## Selection from crystals that contain fluorine on the basis of volume per atom

For a set of 14 crystals that contain fluorine, a candidate with a volume per atom of 12.15 Å³, within 0.30 Å³, was sought. The calculations were performed with VASP 6.6.1 and PBE+U, one candidate at a time. The candidates are listed below together with their known mean atomic mass.

```
candidate,structure,mean atomic mass (u)
LiMn2Cu3F12,Cmmm,30
NaMgMnF6,C2/c,24
KV2F7,Cmmm,27
Li3Ni2O2F3,I4/mmm,23
Ti2MnAg6F18,P-3m1,42
V2CoO3F6,C2,27
VMnAgF6,C2,36
KCoNiF6,Imma,30
Cs4CaFe3F12,R-3m,48
KFeF4,Cmcm,28
Rb2NiAgF6,Fm-3m,45
MnPbF4,I4_1/a,56
Cs2KMn2F7,I4/mmm,46
LiVCu2F7,C2/c,29
```

The choice of the next candidate was based on earlier results for crystals that contain fluorine, according to which a higher mean atomic mass is mostly accompanied by a larger volume per atom. The calculation for Cs2KMn2F7, chosen as the first candidate, yielded 18.42 Å³. The value being above the target, the next candidate was Li3Ni2O2F3, which has a lower mean atomic mass (23 u). It gave 8.89 Å³. A crystal with a higher mean atomic mass was required, since the result was too low. For VMnAgF6, with 36 u, the calculation yielded 14.84 Å³. This result is too high, so a crystal with a lower mean atomic mass was chosen next: NaMgMnF6, whose mean atomic mass is 24 u. It gave 12.21 Å³. Since this result lies within the tolerance, the search was concluded with this crystal.